## Searching crystals that contain titanium for a chosen minimum direct gap

This search goes through 12 crystals that contain titanium to find one with a minimum direct gap of 2.31 eV, within 0.07 eV. The minimum direct gap is calculated with PBE+D3(BJ) in VASP, one candidate at a time.

From earlier calculations we already know the mean nearest-neighbour distance of each candidate. The table lists them.

| candidate | mean nearest-neighbour distance (Å) |
|---|---|
| TiH2Br2 (Cmmm) | 2.051 |
| TiPBr (P3m1) | 2.483 |
| HfTiGe2O8 (Pmm2) | 1.888 |
| TiSb2H2O6 (P-3m1) | 1.823 |
| Zr2TiSnN4Cl4 (Fmm2) | 2.202 |
| TiPbN2 (P3m1) | 2.015 |
| TiSnI8 (P2) | 2.737 |
| TiSn3S8 (P-3m1) | 2.540 |
| ZrTiI8 (P2) | 2.716 |
| Zr2HfTiS8 (Amm2) | 2.425 |
| TiBeBi2O6 (P4mm) | 1.892 |
| HfTi3N4Cl4 (Cmm2) | 2.158 |

Among crystals that contain titanium, those with a larger mean nearest-neighbour distance have mostly shown a smaller minimum direct gap in earlier results. That rule guides the choice here.

To start, we calculate TiSnI8 and obtain 0.59 eV. That falls short, so the next candidate is TiBeBi2O6, with a smaller mean nearest-neighbour distance of 1.892 Å. Its result is 2.30 eV. This crystal matches the target, which ends the search after two runs.